The search varies the share of Al replaced by Ga until the Debye temperature of AlCdBiTe (R3m) matches 172 K within 1 K, using PBEsol in the unnamed code. Only the settings 0, 33.3, 66.7 and 100 % are available for this search.

At 66.7 %, the first calculation gives 175 K. Too high so far. Since one run cannot show the direction, the search tries 100 % next, which gives 171 K. With this result inside the tolerance, the search concludes after two runs. Between the runs, interpolation gives about 91.7 % for exactly 172 K.